Which of the crystals that contain selenium has the desired band gap

Which of 11 crystals that contain selenium has a band gap of 1.2 eV, within 0.1 eV? To answer this, LDA+SOC calculations are run in VASP on one candidate after another.

Each candidate's mean atomic mass is known from the outset and is listed below.

| candidate | mean atomic mass (u) |
|---|---|
| MgBeSe2 (P3m1) | 47.8 |
| SnSe (rock salt) | 98.8 |
| MgCdSe2 (P3m1) | 73.7 |
| MgSe (rock salt) | 51.6 |
| Li2Se (antifluorite) | 31.0 |
| BaSe (rock salt) | 108.2 |
| CdSe (zinc blende) | 95.7 |
| SrSe (rock salt) | 83.3 |
| PbSe (rock salt) | 143.1 |
| MgZnSe2 (P3m1) | 61.9 |
| CaSe (rock salt) | 59.5 |

Earlier results for crystals that contain selenium indicate that a higher mean atomic mass mostly goes together with a smaller band gap. The choice of candidates was based on this.

The first candidate is SnSe, and its band gap comes out as 0.2 eV.

The value falls short of the target, and the search therefore moves to a lower mean atomic mass. For CaSe, with a mean atomic mass of 59.5 u, the result is 1.6 eV.

A linear estimate from the two most recent results places the target near a mean atomic mass of 70.7 u. Among the crystals left, MgCdSe2, with 73.7 u, is closest and yields 1.2 eV.

The result agrees with the target of 1.2 eV within the tolerance, and the search among the crystals ends here.